**Crystals of four elements with a chosen formation energy**

The task is to find, among 13 crystals of four elements, one with a formation energy of -0.58 eV/atom, within 0.08 eV/atom. Candidates are calculated one by one with PBE in VASP.

From earlier calculations, the mean nearest-neighbour distance is known for every candidate. It is listed below.

| candidate | structure | mean nearest-neighbour distance (Å) |
|---|---|---|
| KLaWO4 | I4mm | 2.12 |
| Ta5NbHgSn | Pmm2 | 2.72 |
| CoPd2RuSi8 | P2/m | 2.37 |
| MnCrSO | Pm | 2.04 |
| CaV2PbO6 | P4/mmm | 2.07 |
| TiWMo2Si8 | I-4m2 | 2.63 |
| HgPb2TeO6 | Fm-3m | 2.19 |
| Li2Cu2MoS4 | I-42m | 2.35 |
| ZrCrMo4N6 | P3m1 | 2.16 |
| LuSc2AlN4 | I-4m2 | 2.18 |
| TaV2CN2 | P3m1 | 2.11 |
| TaPb2SbO6 | Fm-3m | 2.22 |
| Li2BiSbO6 | R3 | 2.05 |

In crystals of four elements, the formation energy is mostly higher where the mean nearest-neighbour distance is larger. Earlier results show this, and we use it to choose.

1. Start with Li2BiSbO6. Result: -1.45 eV/atom.
2. The value falls short. The choice moves to a larger mean nearest-neighbour distance: Li2Cu2MoS4, at 2.35 Å. It gives -0.53 eV/atom.

This crystal matches the target -0.58 eV/atom. The search stops after two runs.